The aim is to set the biaxial strain in the (0001) plane so that MoS2 (P6_3/mmc) reaches a band gap of 0.636 eV, to within 0.004 eV. Calculations with LDA in Quantum ESPRESSO are used for this. Before these calculations, each crystal structure had been relaxed with PBE+D3(BJ). We can only run the calculations at -1, 0, +1 and +2 %.

The first run is at 0 %. It gives 0.690 eV. That is too high. A second point is needed to see the trend. At +2 % the value is 0.634 eV. This is within the tolerance, so the search ends.